So for MgF2 (rutile), we're looking for the biaxial strain in the (001) plane where the strain normal to the plane comes out at 0.717 %, within 0.070 %. The runs are LDA, done in CP2K 2026.2. The choices are -1, -0.5, +0.5 and +1 %. Those are the only settings we can run.

First run: +0.5 %. Result: -0.320 %. Right now we are too low. Here is the physics: a crystal that is stretched in a plane usually gets thinner across it. That points to -0.5 %. The result is 0.333 %.

A linear estimate from the last two runs says about -1.09 %. Closest available is -1 %. It gives 0.678 %. Close enough to 0.717 %. We can stop.